La2LuScO6 (Pm): setting the transverse strain by means of strain along [001] under uniaxial stress

This section describes a search for the strain along [001] under uniaxial stress that brings the transverse strain of La2LuScO6 (Pm) to 0.31 %, within 0.03 %. All runs use CHGNet 0.3.0 in the chgnet package. Calculations are available only at the following settings: -1, -0.5, +0.5 and +1 %.

At +0.5 %, the starting point, the calculation returns -0.15 %. With the value too low, the relation that a crystal that is stretched in one direction usually shrinks across it determines the side on which to continue. The run at -1 % returns 0.30 %. This is sufficiently close to 0.31 %, and the search concludes at this point.